This entry records a search for the shear strain between [001] and [110] that brings the mean nearest-neighbour distance of Al2CuRh (Heusler) to 2.562 Å, with a tolerance of 0.002 Å. Each run uses AM05 in SIESTA. Results can only be obtained for 0, +1.12, +2.25 and +3.38 %.

The first run, at +2.25 %, gives 2.547 Å.

This lies below the target. To establish the direction, a second run is carried out at +1.12 %, which gives 2.562 Å.

As this is within the tolerance around the target, the search ends.